Minimum direct gap among crystals that contain zinc

Which of these 13 crystals that contain zinc reaches a minimum direct gap of 3.2 eV? A miss of up to 0.1 eV is allowed. We compute the minimum direct gap of one candidate after another, using r2SCAN in VASP 6.6.1. We start from the mean atomic mass, which is known for all candidates:

```
candidate	structure	mean atomic mass (u)
Zn2BeSeS2	Imm2	47
ZrZnAl2N4	Pm	33
ZnRh2O4	spinel	48
Mg3Zn4CdO8	Pm	36
Mg2Zn4Se3S3	P3m1	54
Mg4ZnCdO6	Pm	31
Zn8Se5S3	R3m	63
BaZnSO	Cmcm	63
ZnCd2Se3	I-4m2	88
Zn3CdHgSe5	Imm2	90
MgZn4O5	R-3m	37
Mg3ZnO4	Pm-3m	25
K4ZnP2	C222_1	41
```

Among crystals that contain zinc, a higher mean atomic mass mostly goes with a smaller minimum direct gap. We use this to choose the next candidate. We begin with ZnCd2Se3. It gives 1.2 eV. A lower mean atomic mass should bring the value up. So we try ZnRh2O4, at 48 u. The result is 1.4 eV. The value falls short. We choose Mg4ZnCdO6 next, since its mean atomic mass, 31 u, is lower. It gives 3.2 eV. This is the crystal we were looking for.